The aim here is to find the biaxial strain in the (0001) plane at which ZnO (wurtzite) has a volume per atom of 11.94 Å³, give or take 0.02 Å³. Each run uses PET-MAD-S 1.6 in UPET. The available settings are limited to 0, +1.2, +2.4 and +3.6 %.

The first run, at 0 %, gives 11.80 Å³. The current value is too low. It is known that stretching a crystal usually gives it more volume, so +2.4 % is the sensible next setting. It gives 12.06 Å³. Drawing a straight line through the last two results puts the target near +1.3 %. We run the nearest available setting, +1.2 %, and get 11.94 Å³. That falls within tolerance, which finishes the search in three runs.

Below is a summary of all runs, in the same order in which they were carried out.

| strain (%) | volume per atom (Å³) |
|---|---|
| 0 | 11.80 |
| 2.4 | 12.06 |
| 1.2 | 11.94 |